The search covers 13 crystals that contain scandium and looks for a density of 5.47 g/cm³ within 0.07 g/cm³. Each candidate is calculated in turn with MACE-MPA-0+D3(BJ) in MACE 0.3.16.

The following table gives the mean atomic mass of every candidate, known in advance.

```
candidate	structure	mean atomic mass (u)
YScO3	C2/m	36.4
Sc2GaInO6	Cm	37.0
ScBiO3	R3c	60.4
ScGaIn2N4	P3m1	50.0
ScN	rock salt	29.5
ScTaO4	Cmc2_1	48.3
ScSbTe3	P2/m	109.9
Sc2AlGa3PN5	P3	35.6
Ca2ScBiO6	R-3	43.0
LaSc2RuO6	R3	42.6
ScTiTaO6	P4_2nm	41.1
LaLuSc2O6	R3	50.0
Sc3TaO7	C222_1	38.9
```

In earlier results on crystals that contain scandium, mean atomic masses and densities mostly rise together, a higher mean atomic mass going with a higher density. The search relies on this. The search starts with ScGaIn2N4, whose density comes out as 5.84 g/cm³. Since the value is too high, the next candidate is ScTiTaO6, whose mean atomic mass is lower (41.1 u). Result: 5.94 g/cm³. ScTiTaO6 runs against the heuristic: its result lies further from the target. Other factors than mean atomic mass matter, so the search continues. Since the value is too high, the next candidate is ScN, whose mean atomic mass is lower (29.5 u). Result: 4.37 g/cm³. The linear estimate from the last two results is a mean atomic mass of about 37.6 u. The closest candidate left is Sc2GaInO6, at 37.0 u, which gives 4.81 g/cm³. This is too low, so the next candidate has a higher mean atomic mass: Sc3TaO7, with 38.9 u. It gives 5.51 g/cm³. This crystal is the one sought, and the search ends.